Selecting from films with (110) faces on the basis of ionisation energy

Which of 11 films with (110) faces has an ionisation energy of 5.793 eV, within 0.100 eV? The ionisation energy is calculated with PBE+D3 in SIESTA 5.4.2 for one candidate at a time. Before these calculations, the structures were relaxed with another method, PBEsol.

Values of the band gap for all candidates are available from earlier calculations and appear below.

<table>
<tr><th>candidate</th><th>crystal structure</th><th>film</th><th>band gap (eV)</th></tr>
<tr><td>MgO(110)</td><td>rock salt</td><td>11.9 Å</td><td>2.2</td></tr>
<tr><td>ZnSnSb2(110)</td><td>I-42d</td><td>4.4 Å</td><td>0.6</td></tr>
<tr><td>MgZnO2(110)</td><td>P4/mmm</td><td>4.2 Å</td><td>1.6</td></tr>
<tr><td>AlSb(110)</td><td>zinc blende</td><td>10.9 Å</td><td>0.5</td></tr>
<tr><td>LuPO4(110)</td><td>I4_1/amd</td><td>4.8 Å</td><td>4.4</td></tr>
<tr><td>AlAs(110)</td><td>zinc blende</td><td>14.1 Å</td><td>0.8</td></tr>
<tr><td>SiO2(110)</td><td>rutile</td><td>5.9 Å</td><td>4.0</td></tr>
<tr><td>NaAgO(110)</td><td>I4/mmm</td><td>13.2 Å</td><td>1.5</td></tr>
<tr><td>Rb2Se3(110)</td><td>Cmc2_1</td><td>18.7 Å</td><td>0.8</td></tr>
<tr><td>Cs2InAgF6(110)</td><td>Fm-3m</td><td>9.6 Å</td><td>2.3</td></tr>
<tr><td>CsSrCl3(110)</td><td>Cmcm</td><td>8.3 Å</td><td>5.1</td></tr>
</table>

The choice is guided by earlier results for films with (110) faces: in these, a larger band gap mostly comes with a higher ionisation energy.

Calculated first, AlAs(110) gives 5.225 eV. Since the result is too low, the next candidate has a larger band gap. This is NaAgO(110), at 1.5 eV, and it gives 3.814 eV. For NaAgO(110), the result moved away from the target, against the rule of thumb, so the band gap is evidently not all that counts. The search goes on. Since the result is too low, the next candidate has a larger band gap. This is SiO2(110), at 4.0 eV, and it gives 8.138 eV. Linear estimation from the last two results suggests a band gap of about 2.6 eV. Nearest among those left is Cs2InAgF6(110), with 2.3 eV, which gives 5.861 eV. The crystal thus meets the target within the tolerance, and the search ended.